Finding the biaxial strain in the (0001) plane that gives In4Se3S (P3m1) the wanted density

Using LDA in CP2K, we look for the biaxial strain in the (0001) plane at which In4Se3S (P3m1) has a density of 5.459 g/cm³, give or take 0.010 g/cm³. The workflow supports runs at -2, -1, 0, +1 and +2 % and at no other settings.

Our first run is at +2 % and gives 5.408 g/cm³.
The value so far is too low. Since stretching a crystal usually lowers its density, the next setting to try is 0 %, which gave 5.516 g/cm³.
A straight line through the last two runs reaches the target at about +1.1 %. The nearest available setting is +1 %, which gives 5.457 g/cm³.
This is close enough to the target of 5.459 g/cm³, and the search ends after three runs.